## Tuning the share of O replaced by N to reach a chosen gap between filled and empty levels for In2Si2O7 (C2/m)

Using PBE+D3 in SIESTA, we searched for the share of O replaced by N at which the gap between filled and empty levels of In2Si2O7 (C2/m) equalled 0.67 eV within 0.03 eV. The calculations started from structures that had been relaxed with LDA. Calculations were limited to the settings 0, 4.76, 7.14 and 14.29 %.

The first run, at 0 %, gave 3.19 eV. With the first run at the end of the available range and its result too high, every remaining candidate lay on one side. We took 4.76 % next and obtained 0.73 eV. The result had moved towards the target without reaching it, so 7.14 % was tried next, with 0.65 eV as the result. This fell within the tolerance, so the search was complete after three runs.